# Finding a crystal with a chosen change in volume per atom among point defects in crystals that contain osmium

Target: a change in volume per atom of -0.84 %, within 0.09 %. Candidates: 10 point defects in crystals that contain osmium. I calculate them one by one with r2SCAN, in the unnamed plane-wave code.

I start from the distances to the site's neighbours calculated earlier for each candidate.

```
candidate   crystal structure                                                               defect  mean distance to neighbours (Å)
Li2NbOsO6                 R-3                                           Ta-doped, cell of 40 atoms                             1.98
ZrOs                CsCl type                                                               25% Co                             2.83
CsOs2O6                 Fd-3m                                            C-doped, cell of 36 atoms                             1.80
HfOs2                P6_3/mmc                                           Ti-doped, cell of 36 atoms                             3.05
ThOs2B2                  Fddd                                           Zr-doped, cell of 30 atoms                             2.97
Os3Sn15O14                 Cm                                            N-doped, cell of 32 atoms                             2.03
LaOs4As12                Im-3                                           Ge-doped, cell of 34 atoms                             2.56
Al2Os                  I4/mmm  Si-doped, −1.6% biaxial strain in the (001) plane, cell of 48 atoms                             2.78
OsO3                ReO3 type                                           Cl-doped, cell of 32 atoms                             2.30
OsAs2                    Pnnm                                            C-doped, cell of 24 atoms                             2.33
```

Earlier results for point defects in crystals that contain osmium show that those with a larger distance to the site's neighbours mostly have a smaller change in volume per atom. I use this to choose candidates.

1. First candidate: Zr-doped ThOs2B2. Result: -1.34 %.
2. Too low a result was obtained, and the next candidate, Si-doped Al2Os, was picked for its smaller distance to the site's neighbours of 2.78 Å. Its result is -0.29 %.
3. A linear estimate gives a distance to the site's neighbours of about 2.88 Å. Among the remaining candidates, ZrOs with 25% Co is closest with 2.83 Å. It gives -0.88 %.

This crystal meets the target. Done after three runs.